# Finding the thickness of a film with (100) faces at which Zr2N (rutile) reaches a given surface energy

Consider Zr2N (rutile). Calculations with r2SCAN in the unnamed code are used to find the thickness of a film with (100) faces at which its surface energy equals 2.528 J/m², to within 0.006 J/m². Runs are available only at 5.4, 8.1, 10.7 and 13.4 Å, and no intermediate settings may be used.

Starting at 13.4 Å, we find 2.542 J/m². With the first setting taken from one end of the range, the value it gives is too high, and so the search can only continue in one direction. Moving on to 8.1 Å, we obtain 2.486 J/m². The results at 8.1 Å and 13.4 Å bracket the target, so we choose 10.7 Å between them. This gives 2.526 J/m². The result lies within the tolerance, and the search for 2.528 J/m² is complete after three runs.